**Which number of layers gives GaSe (P-6m2) the wanted minimum direct gap**

The minimum direct gap of GaSe (P-6m2) is to be brought to 1.19 eV (tolerance 0.05 eV) by varying the number of layers. Each run uses PBE+D3 in SIESTA. Settings that can be run are limited to 1, 2, 3 and 4 layers.

Starting at 1 layer, the result is 2.04 eV.

The starting setting was the end of the available range, and its value was too high. The search can move in one direction only. Next: 3 layers, giving 1.16 eV.

The target was 1.19 eV, and this result is within tolerance. Done.